We next determine the strain along [010] under uniaxial stress that gives Zn2Cu4SiGeS8 (C2) a volume per atom of 18.83 Å³, within 0.01 Å³, through a series of MACE-MPA-0 calculations in MACE. Runs are available at 0, +1, +2 and +3 % and at no other settings.

The first run, at 0 %, gives 18.79 Å³. The value so far is too low. Since stretching a crystal usually gives it more volume, the next run moved to +2 %, which gave 18.86 Å³. From a straight line through the last pair of results, the target should be reached near +1.1 %. The nearest setting available to us is +1 %, and it yields 18.83 Å³. This meets the target of 18.83 Å³ within the tolerance, which concludes the search.